Goal: find the biaxial strain in the (010) plane that gives CaCdPtSn (Amm2) a strain normal to the plane of -1.4 %, to within 0.3 %. Each run is a MACE-MPA-0 calculation in MACE. The search is limited to -3, -1.5, +1.5 and +3 %. Runs at other settings are not possible.

First run: -3 %, giving 3.1 %.

The value so far is too high. Since a crystal that is stretched in a plane usually gets thinner across it, the next setting is -1.5 %. It gives 1.5 %.

The linear estimate is about +1.2 %. We use +1.5 %, the nearest setting, and obtain -1.6 %.

That matches -1.4 % within the tolerance, and the search is done.